Runs with PBEsol in GPAW are used to determine the strain along [0001] under uniaxial stress at which LiBiCl6 (R-3) has a volume per atom of 24.449 Å³, within 0.008 Å³. Runs can be carried out at -1, 0, +1 and +2 %, and nowhere in between.

The first run, at 0 %, gives 24.325 Å³. At this stage the result is too low. It is known that stretching a crystal usually gives it more volume, so the search moved to +2 %, which gave 24.446 Å³. As this is within the tolerance around the target, the search ends.